Search over biaxial strain in the (001) plane for a target mean nearest-neighbour distance in Nb4AsP3 (C2)

We run GPAW with PBEsol at several values of the biaxial strain in the (001) plane until the mean nearest-neighbour distance of Nb4AsP3 (C2) lies within 0.0003 Å of 2.5306 Å. Runs are possible only at -0.8, 0, +0.8 and +1.6 %, and the search therefore stays within this set.

At 0 %, the first calculation yields 2.5253 Å. So far the value is too low. We know that stretching a crystal usually moves its atoms apart. The next run therefore uses +1.6 % and returns 2.5313 Å. The runs at 0 % and +1.6 % enclose the target. We place the next run at +0.8 % and get 2.5305 Å. At +0.8 % the value is 2.5305 Å, close enough to 2.5306 Å. The search takes three runs. We interpolate between the runs and find 2.5306 Å at about +0.900 %.